The volume per atom of KNi2Se2 (I4/mmm) as a function of pressure

The search concerns KNi2Se2 (I4/mmm) and asks which pressure brings its volume per atom to 19.64 Å³, within 0.10 Å³. The answer is obtained from PET-MAD-S 1.6 calculations in UPET. Calculations are available only at 0, 1.5, 3 and 4.5 GPa.

The search begins at 0 GPa, where the result is 20.04 Å³.

The value obtained so far is too high. Since pressure lowers the volume per atom, the next setting is 1.5 GPa, which gives 19.31 Å³.

Although 19.64 Å³ lies between the results for 0 GPa and 1.5 GPa, which are adjacent among the available settings, both results lie outside the tolerance. The best available setting is therefore 1.5 GPa, with 19.31 Å³. Linear interpolation between the two gives approximately 0.8 GPa as the point where the target would be met.